Target: a maximum gap near the Fermi level of 0.349 eV within 0.020 eV, among 11 bismuth-doped crystals that contain tellurium. Each candidate was calculated individually with r2SCAN+rVV10 using VASP 6.6.1.

Values of the distance to the site's neighbours from earlier calculations are collected below for all candidates.

| candidate | crystal structure | defect | mean distance to neighbours (Å) |
|---|---|---|---|
| Ge2Sn2Te3Se | Pm | Bi-doped, cell of 32 atoms | 3.29 |
| Mo4Te5Se3 | Pm | Bi-doped, cell of 24 atoms | 2.87 |
| GeSb2Te4 | R3m | Bi-doped, cell of 28 atoms | 3.12 |
| Ga2TeSe | P6_3mc | Bi-doped, +0.8% biaxial strain in the (0001) plane, cell of 32 atoms | 2.71 |
| GeSnTeS | R3m | Bi-doped, cell of 28 atoms | 3.03 |
| Al4TeSe2S | P3m1 | Bi-doped, cell of 32 atoms | 2.68 |
| Sb2Te3 | R-3m | Bi-doped, cell of 35 atoms | 3.15 |
| WTe2 | P6_3/mmc | Bi-doped, cell of 24 atoms | 2.86 |
| W2Te2SeS | P3m1 | Bi-doped, cell of 24 atoms | 2.87 |
| SnSb2Te4 | R-3m | Bi-doped, cell of 28 atoms | 3.16 |
| GeSb2Te3S | R3m | Bi-doped, cell of 28 atoms | 2.99 |

The choice of candidates relied on earlier results for bismuth-doped crystals that contain tellurium, in which the maximum gap near the Fermi level is mostly smaller where the distance to the site's neighbours is larger.

The first candidate is Bi-doped Al4TeSe2S, with a maximum gap near the Fermi level of 0.657 eV.

To lower the result, a candidate with a larger distance to the site's neighbours was selected: Bi-doped GeSnTeS, with 3.03 Å. It gives 0.450 eV.

The linear estimate from the last two results is a distance to the site's neighbours of about 3.20 Å. The closest remaining candidate is Bi-doped SnSb2Te4, with 3.16 Å, and it yields 0.254 eV.

Linear estimate: a distance to the site's neighbours of about 3.10 Å. Nearest remaining candidate: Bi-doped GeSb2Te4, with 3.12 Å. Result: 0.290 eV.

The search ended without a match. From the results obtained and the selection rule, the target crystal is expected to have a distance to the site's neighbours between 3.03 Å and 3.12 Å, but none of the untried candidates falls in this interval. The closest value was obtained for Bi-doped GeSb2Te4, at 0.290 eV.